The goal is the biaxial strain in the (10-10) plane that brings the in-plane stress of TaNbCN (R3m) to −12.5 GPa, within 1.0 GPa. We calculate with PBEsol in VASP. For this question, the data set offers runs at -2, -1, +1 and +2 % and nowhere else.

The first run, at +2 %, gives 11.4 GPa. The current value is too high, and more stretching needs more tensile stress. The search therefore continues with +1 %, where it finds 6.0 GPa. A straight line through the last two runs reaches the target at about −2.4 %. The nearest available setting is −2 %, which gives −13.1 GPa. The target, −12.5 GPa, is reached within the tolerance, and the search stops.